The share of S replaced by Se is sought at which MgS (rock salt) has a mean nearest-neighbour distance of 2.7143 Å, with a tolerance of 0.0070 Å. Calculations with CHGNet 0.3.0 in the chgnet package decide the question. Only the settings 0, 50, 75 and 100 % can be computed.

At 0 % the calculation yields 2.6136 Å. An extreme setting was used first and gave a value below the target. The search is thus confined to the settings on the opposite side, of which 50 % is taken next. It yields 2.6748 Å. Assuming a straight line through the last two results, the target lies near 82 %. The run is made at the closest available setting, 75 %, and gives 2.7147 Å. The result lies within the tolerance, so the search ends here.